Here is how I searched the 10 crystals of space group Pmc2_1 that contain oxygen for one with a longitudinal speed of sound of 4.94 km/s, to within 0.10 km/s. Each longitudinal speed of sound was calculated separately with SevenNet-l3i5 in SevenNet. From earlier calculations, the volume per atom of each candidate is already known, as the table below shows.

<table>
<tr><th>candidate</th><th>volume per atom (Å³)</th></tr>
<tr><td>MgZnO2</td><td>12.336</td></tr>
<tr><td>ZnCdO2</td><td>14.597</td></tr>
<tr><td>SrMgC2O6</td><td>11.710</td></tr>
<tr><td>Zr2S3O</td><td>16.101</td></tr>
<tr><td>BaSrHf2O6</td><td>14.447</td></tr>
<tr><td>Mg3NiSi2O8</td><td>10.597</td></tr>
<tr><td>NaInSnO4</td><td>13.138</td></tr>
<tr><td>LiInSnO4</td><td>12.612</td></tr>
<tr><td>Mg3ZnSi2O8</td><td>10.772</td></tr>
<tr><td>La4Se3SO2</td><td>25.361</td></tr>
</table>

Among crystals of space group Pmc2_1 that contain oxygen, a larger volume per atom has mostly gone with a lower longitudinal speed of sound in earlier results, which helped decide which candidate to try.

I started with SrMgC2O6, whose longitudinal speed of sound came out at 5.32 km/s.

This was too high, which called for a larger volume per atom. I chose NaInSnO4 at 13.138 Å³, and the result was 5.00 km/s.

That matches 4.94 km/s, so this crystal is the one the search was after.